Starting from 10 crystals of four elements, candidates were calculated one by one with rigid-ion Morse in LAMMPS to find one with a mean nearest-neighbour distance of 2.1375 Å, within 0.0200 Å.

The mean atomic mass was available for all candidates before the search and is shown in the following table.

```json
[
  {"candidate": "Mg2SiGeO6", "structure": "C2/m", "mean atomic mass (u)": 24.5},
  {"candidate": "ZrSi2SnO8", "structure": "Cm", "mean atomic mass (u)": 32.8},
  {"candidate": "LiAlSi2O6", "structure": "C2/c", "mean atomic mass (u)": 18.6},
  {"candidate": "ZnCr4CoO8", "structure": "F-43m", "mean atomic mass (u)": 32.9},
  {"candidate": "MgZnGe2O6", "structure": "Pmc2_1", "mean atomic mass (u)": 33.1},
  {"candidate": "SrCaGe2O6", "structure": "P4/mmm", "mean atomic mass (u)": 36.9},
  {"candidate": "SrZrAl2O6", "structure": "P4/mmm", "mean atomic mass (u)": 32.9},
  {"candidate": "ZrGe2SnO8", "structure": "P-1", "mean atomic mass (u)": 40.3},
  {"candidate": "CaMgSn2O6", "structure": "R3", "mean atomic mass (u)": 39.8},
  {"candidate": "BaMgMnO3", "structure": "Imm2", "mean atomic mass (u)": 44.1}
]
```

Among crystals of four elements, a higher mean atomic mass mostly went with a larger mean nearest-neighbour distance in earlier results, and the search made use of this. The search started from LiAlSi2O6, which gave 1.6562 Å. The result was below the target, and the next candidate was chosen with a higher mean atomic mass. This was ZrGe2SnO8 (40.3 u), which gave 1.9041 Å. To raise the value, a higher mean atomic mass was needed. BaMgMnO3, with a mean atomic mass of 44.1 u, came next and gave 2.1775 Å. No crystal was found. Over three runs, the computed values, together with the search rule, narrowed the expected mean atomic mass to the range from 40.3 u to 44.1 u. No untried candidate lay in this range. The closest computed value was 2.1775 Å, for BaMgMnO3.